The volume per atom of SiGe2Sn (R3m) depends on the biaxial strain in the (0001) plane. The setting at which it reaches 25.341 Å³, within 0.040 Å³, is located here by calculations with GFN1-xTB in tblite. It should be understood that results can be obtained solely at 0, +0.8, +1.6 and +2.4 %.

The search begins at +0.8 %, where the value obtained is 25.602 Å³.

The value obtained so far is too high. Since stretching a crystal usually gives it more volume, the next run is made at 0 %, which gives 25.349 Å³. The result is thus close enough to the target, and the search is complete after two runs.